# How the share of Se replaced by S is chosen to give As2Se3 (single layer) a wanted mean nearest-neighbour distance

The task is to find the share of Se replaced by S at which As2Se3 (single layer) has a mean nearest-neighbour distance of 2.429 Å, within 0.007 Å. For this, calculations are made with PBE in Quantum ESPRESSO 7.5. It should be kept in mind that runs are possible at 0, 33.3, 50, 83.3 and 100 % and at no other settings.

The search is started at 50 %, where 2.335 Å is obtained. Here the result lies too low. To find out which way to go, a second run is needed, and it is made at 83.3 %. A value of 2.304 Å is obtained. Going the other way, the next run is made at 33.3 %. This is done because the last step led away from the target. It gives 2.348 Å. Moving in the same direction as before, the next run is made at 0 %. This is done because the last step went the right way but not far enough. It gives 2.425 Å. The required accuracy has been reached, and the search is finished with four runs.

All runs described above are listed in the table below, in the order in which they were made.

```
share replaced (%)  mean nearest-neighbour distance (Å)
50                                                2.335
83.3                                              2.304
33.3                                              2.348
0                                                 2.425
```